**Setting the strain along [100] under uniaxial stress to reach a chosen minimum direct gap in TiSn3O8 (Immm)**

For TiSn3O8 (Immm), we search for the strain along [100] under uniaxial stress that brings the minimum direct gap to 3.36 eV. A result within 0.02 eV counts as a match. The method is HSEsol, and the program is the unnamed code. Before these calculations, the structures had been relaxed with a different method, PBE. The runs are limited to -4.5, -3, -1.5 and 0 %.

At 0 %, the first run gives 3.32 eV.

The search started at one end of the range, and the result was too low. That leaves only the settings on one side. I chose −1.5 % for the next run. The result was 3.41 eV. The settings −1.5 % and 0 % are neighbours. The target of 3.36 eV lies between their results. Neither result is within the tolerance. The closest one is 0 %, with 3.32 eV. A straight line between the two results reaches the target at about −0.7 %.